For Co3RuSi8 (Cmmm), the pressure is sought at which the mean nearest-neighbour distance equals 2.3207 Å within a tolerance of 0.0020 Å. The calculations are done with PBE in VASP. Runs are possible at 0, 2.5, 5 and 10 GPa, and at no intermediate or other setting.

The search begins at 2.5 GPa, where the result is 2.3137 Å. The result so far is too low, and since pressure usually brings the atoms closer together, the setting 0 GPa is the appropriate next step. It gives 2.3245 Å. The search ends without a setting that reaches 2.3207 Å within the tolerance. Between the neighbouring settings 0 GPa and 2.5 GPa the target is crossed, but neither result is close enough. Of the two, 0 GPa comes closest with 2.3245 Å. Interpolating linearly gives about 0.9 GPa.